For Al2Ga3InN6 (Cm), we search for the strain along [100] under uniaxial stress that gives a volume per atom of 11.744 Å³, within 0.010 Å³. Each run uses PBEsol in VASP. Only -2, -1, 0, +1 and +2 % are available as settings for the runs.

Our first run uses 0 % and returns 11.697 Å³. So far the result is too low. We know that stretching a crystal usually gives it more volume, so the next run uses +2 % and gives 11.805 Å³. Fitting a straight line to the last two runs puts the target near +0.9 %. We take +1 %, the closest setting, which yields 11.751 Å³. The result falls within the tolerance, and we stop after three runs.